A crystal of the required band gap among crystals of space group P1

Using PBE in CP2K 2026.2, we calculated the band gap of one candidate at a time, looking among 9 crystals of space group P1 for a value of 1.0 eV within 0.1 eV. The structures used here had first been relaxed with a different method, PBEsol.

Before any runs were made, the mean atomic mass of every candidate was available, and the table listed it.

```
candidate       mean atomic mass (u)
HfSiGe4Sn2O16                  41.27
Al3GaB2N6                      21.36
Zr7HfO16                       44.71
Zn5TeSeS3                      62.97
AuPtGe5Sn3                    111.13
Al3Ga2In6BSb12                 99.22
SiGe2CN4O2                     27.34
Sc2TeSeO                       62.50
YScTa2O8                       51.98
```

For crystals of space group P1, earlier results indicated that a higher mean atomic mass mostly went with a smaller band gap. We used this to choose among the candidates.

1. A first run was made for Sc2TeSeO, giving 0.0 eV.
2. Since the value was below the target, the search moved to a lower mean atomic mass with Zr7HfO16, at 44.71 u, which gave 3.6 eV.
3. Since the last result was too high, a candidate with a higher mean atomic mass was taken. For YScTa2O8 (51.98 u), 3.4 eV was obtained.

The search was closed after three runs. Based on what had been computed and on the rule that steered the choice of candidates, a mean atomic mass between 51.98 u and 62.50 u was expected for the wanted crystal. No untried candidate fell between those bounds. The result nearest to the goal was 0.0 eV, obtained for Sc2TeSeO.